# AlGaAsN (P3m1): finding the share of Al replaced by B that gives the wanted lattice parameter c

At which share of Al replaced by B does the lattice parameter c of AlGaAsN (P3m1) come to 5.4647 Å, within 0.0300 Å? We run PBEsol calculations in Quantum ESPRESSO to find out. At present the workflow accepts just the settings 0, 25, 50, 75 and 100 %.

We start at 75 % and get 5.5704 Å. Too high so far. To learn which way to go, we add a run at 50 %, which gives 5.6749 Å. The direction is wrong, so the next run is at 100 %, on the opposite side. It yields 5.4810 Å. This lies within the tolerance, and the search closes after three runs.